At which biaxial strain in the (11-20) plane does the density of ZnHgTeSe (P3m1) come to 7.02 g/cm³, within 0.02 g/cm³? This was determined from PBEsol calculations in VASP 6.6.1. Within this study, runs can be made at -1.5, 0, +1.5 and +3 % and at no other setting.

Our initial setting of 0 % gives 6.91 g/cm³.
At this stage the result was too low. It is known that stretching a crystal usually lowers its density, so -1.5 % was chosen next, giving 7.01 g/cm³.
Since this result is within the tolerance, no further runs were needed. In total, the search took two runs.